The question was at which biaxial strain in the (001) plane the band gap of ZnS (zinc blende) reached 4.103 eV, within 0.010 eV. We answered it with PBE0@PBE calculations in GPAW 26.7.0. We did not relax the structures here. That had been done earlier with LDA. We could run the calculations at -2, -1, 0, +1 and +2 % and at no other settings.

We started at 0 %. The result was 4.286 eV.

The value lay above the target. One run could not tell us which way to move. At +2 %, we got 4.099 eV.

This lay within the tolerance of the target, so we stopped.